## Crystals that contain silver: matching a target band gap

The task is to find which of 11 crystals that contain silver has a band gap of 2.00 eV, within 0.06 eV. The band gap is calculated for one candidate at a time, with r2SCAN in the unnamed code. For each candidate, the formation energy is known from previous calculations. The table collects these values.

| candidate | structure | formation energy (eV/atom) |
|---|---|---|
| Zn2AlAgTe4 | I-42m | −0.4970 |
| GaAgSe2 | I-42d | −0.5423 |
| Na4Ag5P3 | P-1 | −0.1037 |
| InAg2BS4 | I-4 | −0.4702 |
| AgO | P4_2/mmc | −0.1547 |
| LiInAg6O4 | R-3m | −0.3873 |
| MgCuAgSiSe4 | I-4 | −0.6171 |
| Cs2Ag2SiGeO6 | C2 | −1.6652 |
| Ti3Ag5 | Amm2 | 0.0975 |
| InAg3O2 | Cmme | −0.2438 |
| MgHfTlAg | F-43m | 0.0447 |

Earlier results cover crystals that contain silver. In them, a smaller band gap usually accompanies a higher formation energy. That trend guides which candidate comes next.

A first calculation for GaAgSe2 gives 0.84 eV.

The result is below the target. So a crystal with a lower formation energy comes next: Cs2Ag2SiGeO6, at −1.6652 eV/atom. It yields 2.00 eV.

This crystal is the one sought. The search ends.